The maximum zone-centre vibration frequency of K2PdBr4 (P4/mmm) is to reach 280.9 cm⁻¹, within 10.0 cm⁻¹, by choice of the share of Br replaced by Cl. Runs use PBEsol in VASP. Runs are possible only at the following settings: 0, 25, 75 and 100 %.

The first run, at 75 %, gives 334.3 cm⁻¹.
The result lies above the target, and a single run gives no direction. The run at 25 % gives 308.3 cm⁻¹.
The last step went the right way but not far enough. At 0 % the result is 258.4 cm⁻¹.
The search ends without a match. The results for 0 % and 25 %, which are neighbours, bracket 280.9 cm⁻¹, yet both fall outside the tolerance. The closest is 0 % at 258.4 cm⁻¹, and linear interpolation puts the target near 11 %.